**Screening crystals that contain lead by shear modulus**

Which crystal, of 9 crystals that contain lead, reaches a shear modulus of 27.7 GPa, within 1.0 GPa? Candidates are calculated singly with PET-OMat-S in UPET 0.3.1. Known values of the mean nearest-neighbour distance, from earlier calculations:

| candidate | structure | mean nearest-neighbour distance (Å) |
|---|---|---|
| Mn2HgPb | P4/mmm | 2.93 |
| SiGe10Pb | P1 | 2.53 |
| WMoPb2O8 | I-4 | 1.95 |
| ZnPbS2 | P4/mmm | 2.81 |
| Ge3Pb | P6_3mc | 2.57 |
| Pb4Te2SeS | Fmmm | 3.11 |
| Si5Pb | P-1 | 2.41 |
| GaPb3 | Fm-3m | 3.37 |
| SiGe2Pb | P1 | 2.51 |

The choice is guided by earlier results for crystals that contain lead: where the mean nearest-neighbour distance is larger, the shear modulus is mostly lower.

First: Ge3Pb. Result: 23.6 GPa. The last result is too low. A smaller mean nearest-neighbour distance points to Si5Pb (2.41 Å), which gives 39.9 GPa. Linear estimate: a mean nearest-neighbour distance of about 2.53 Å. Nearest remaining candidate: SiGe10Pb, at 2.53 Å. Result: 31.7 GPa. The search ends here without a match. Going by the results so far and the search rule, the wanted crystal should have a mean nearest-neighbour distance between 2.53 Å and 2.57 Å. None of the untried candidates falls in that range. The closest result was that of SiGe10Pb, at 31.7 GPa.